**The Debye temperature across crystals that contain platinum and the crystal closest to a target**

Target: a Debye temperature of 340.03 K, with a tolerance of 4.00 K, from a pool of 9 crystals that contain platinum. We calculate candidates one by one with LDA in Quantum ESPRESSO.

Here is the volume per atom of each candidate, as found in earlier calculations.

\begin{tabular}{lr}
\hline
candidate & volume per atom (Å³) \\
\hline
ZrPtGe (half-Heusler) & 18.81 \\
HfPtGe (half-Heusler) & 18.62 \\
PtRhSi (half-Heusler) & 14.35 \\
Ti2PtW (P4/mmm) & 14.82 \\
CoPtSi (half-Heusler) & 13.15 \\
PtWMo2 (P4/mmm) & 14.94 \\
ScPt3 (Cu3Au type) & 15.04 \\
ScPt (CsCl type) & 16.83 \\
ScPt2 (cubic Laves) & 16.65 \\
\hline
\end{tabular}

We can use what is known for crystals that contain platinum. In earlier results, those with a larger volume per atom mostly had a lower Debye temperature, so that is how we pick.

For PtWMo2, the first candidate, the Debye temperature is 394.44 K.

Too high. We move to a larger volume per atom and take ScPt, with 16.83 Å³, which gives 256.35 K.

From the last two results, a straight line gives a volume per atom of about 15.68 Å³. Closest among the rest is ScPt3 at 15.04 Å³, which gives 348.77 K.

Since that is too high, we choose ScPt2, with a larger volume per atom of 16.65 Å³, and obtain 340.75 K.

That matches the target 340.03 K within the tolerance, so this is the crystal we wanted.